Which of 9 crystals of two elements has a maximum zone-centre phonon frequency without LO shift of 901 cm⁻¹, within 30 cm⁻¹? To find out, we calculate the maximum zone-centre phonon frequency without LO shift of one candidate after another with rSCAN in GPAW. For all candidates, the mean atomic mass is known in advance. The values are as follows.

| candidate | structure | mean atomic mass (u) |
|---|---|---|
| Li2Se | antifluorite | 30.95 |
| Si3C5 | P-43m | 18.04 |
| GaAs | wurtzite | 72.32 |
| InAs | wurtzite | 94.87 |
| SiGe | wurtzite | 50.36 |
| CdTe | zinc blende | 120.00 |
| SrH2 | fluorite | 29.88 |
| GaAs | zinc blende | 72.32 |
| RbBr | rock salt | 82.69 |

For crystals of two elements, previous results indicate that the maximum zone-centre phonon frequency without LO shift is mostly lower where the mean atomic mass is higher. This trend is used to choose candidates. The first candidate is CdTe, and its maximum zone-centre phonon frequency without LO shift comes out as 136 cm⁻¹. Since the value is too low, the next candidate is Li2Se, with a lower mean atomic mass of 30.95 u. Its result is 348 cm⁻¹. The result lies below the target. We therefore move to a lower mean atomic mass and calculate Si3C5 (18.04 u), which yields 917 cm⁻¹. It matches the target of 901 cm⁻¹ within the tolerance, and the search stops after three runs.